## Matching a target maximum atomic spin moment within a set of crystals of space group P4mm that contain silver

Sought: which of 8 crystals of space group P4mm that contain silver has a maximum atomic spin moment of 3.20 μB, within 0.03 μB. The maximum atomic spin moment is calculated with LAK in VASP 6.6.1, one candidate at a time. Structures were relaxed beforehand with PBE, not with the method used here. Earlier calculations give the following values of density of states near the Fermi level for the candidates.

```json
[
  {"candidate": "MnCdNiAg", "DOS within 0.2 eV of the Fermi level (states/eV per atom)": 0.5},
  {"candidate": "Fe2Ni3Ag3", "DOS within 0.2 eV of the Fermi level (states/eV per atom)": 0.8},
  {"candidate": "Fe2Co3Ag3", "DOS within 0.2 eV of the Fermi level (states/eV per atom)": 0.6},
  {"candidate": "MnAlNiAg", "DOS within 0.2 eV of the Fermi level (states/eV per atom)": 0.6},
  {"candidate": "MnGaNiAg", "DOS within 0.2 eV of the Fermi level (states/eV per atom)": 0.5},
  {"candidate": "Fe2Ag3Pd3", "DOS within 0.2 eV of the Fermi level (states/eV per atom)": 0.8},
  {"candidate": "TiAlCoAg", "DOS within 0.2 eV of the Fermi level (states/eV per atom)": 0.6},
  {"candidate": "MnInNiAg", "DOS within 0.2 eV of the Fermi level (states/eV per atom)": 0.5}
]
```

Among crystals of space group P4mm that contain silver, a higher density of states near the Fermi level has mostly gone with a smaller maximum atomic spin moment in earlier results. The choice is guided by this.

The first candidate is MnGaNiAg, with a maximum atomic spin moment of 3.85 μB. Too high. Next comes Fe2Co3Ag3, whose density of states near the Fermi level is higher (0.6 states/eV per atom). Result: 3.21 μB. This crystal matches the target, so the search is stopped. Total: two runs.